Target: a strain normal to the plane of 0.78 % for WSiGe2O8 (Immm), within 0.08 %. Setting to vary: biaxial strain in the (001) plane. Each value is calculated with PET-MAD-S 1.6 in UPET. Runs are possible only at -2.4, -1.2, +1.2 and +2.4 %.

We start at +2.4 %. The result is -0.74 %. We try -1.2 % next, because the value is too low and a crystal that is stretched in a plane usually gets thinner across it. The run gives 0.39 %. The last two runs define a straight line. It meets the target at roughly -2.4 %. At -2.4 %, the nearest setting, we get 0.79 %. This meets the target of 0.78 %. The search took three runs.